This search runs through 10 crystals that contain magnesium, one PBE+D3 calculation in VASP at a time, until a minimum optical phonon frequency of 159.0 cm⁻¹, within 5.0 cm⁻¹, turns up.

Earlier calculations already give the mean nearest-neighbour distance of each candidate, listed below.

```
candidate  structure  mean nearest-neighbour distance (Å)
Mg3As2         P-3m1                                2.657
Mg3Sb2         P-3m1                                2.874
MgTe        wurtzite                                2.782
Mg3ZnS4         Cmmm                                2.570
MgGeN2          P3m1                                1.883
Mg3P2          P-3m1                                2.568
Mg3Bi2         P-3m1                                2.954
MgF2        fluorite                                2.149
MgHgTeSe        Pmm2                                2.659
Mg3ZnSe4        Cmmm                                2.693
```

Earlier results for crystals that contain magnesium show that those with a larger mean nearest-neighbour distance mostly have a lower minimum optical phonon frequency. This trend guides the choice of candidates. First up is Mg3Sb2, yielding 74.1 cm⁻¹. The result falls short. The next candidate, Mg3P2, has a smaller mean nearest-neighbour distance of 2.568 Å and yields 158.5 cm⁻¹. With that, the search finds its crystal and ends.